Which of the crystals of space group Imm2 has the minimum direct gap we are after

Among 13 crystals of space group Imm2, I looked for one with a minimum direct gap of 2.99 eV, within 0.10 eV, calculating one at a time with r2SCAN in VASP 6.6.1. The crystal structures were relaxed with PBEsol before these calculations.

Each candidate's mean atomic mass was known in advance:

```
candidate     mean atomic mass (u)
Al4GaSb5                        79
YSc2GaN4                        38
NaNO2                           17
CsRbIn2BrCl5                    71
AlIn2SbAs2                      88
B3SbP2                          36
Al5SbAs2P2                      47
Ga2In3As2P3                     73
Ga2In3AsP4                      68
HfSiGeSnO8                      44
CsRbSnI5Br                     117
AlGa2Sb3                        89
In3Sb2P                        103
```

Among crystals of space group Imm2, a higher mean atomic mass has mostly gone with a smaller minimum direct gap in earlier results. That steered which candidate I picked next. I started with Al4GaSb5, which gave 1.52 eV. To bring the value up, I chose YSc2GaN4, with a lower mean atomic mass of 38 u, and it gave 0.77 eV. With YSc2GaN4, the value went the wrong way despite the rule of thumb. The mean atomic mass evidently isn't the whole story. With the result too low, NaNO2 came next because of its lower mean atomic mass (17 u). It gave 3.00 eV. This one fits, and the search ended after three runs.